I want the biaxial strain in the (010) plane at which the minimum direct gap of ZrTi3O8 (C222) reaches 2.159 eV, within 0.010 eV. I calculate it with PBE in VASP 6.6.1. Runs are possible at 0, +0.8, +1.6 and +2.4 % only.

Starting point +1.6 %. Result: 2.099 eV. That is below the target. I cannot yet tell the direction, so I run 0 % as well. Result: 2.237 eV.

A straight line through the last two runs reaches the target at about +0.90 %. The nearest setting available is +0.8 %, which gives 2.165 eV. That meets the target of 2.159 eV, and I end the search.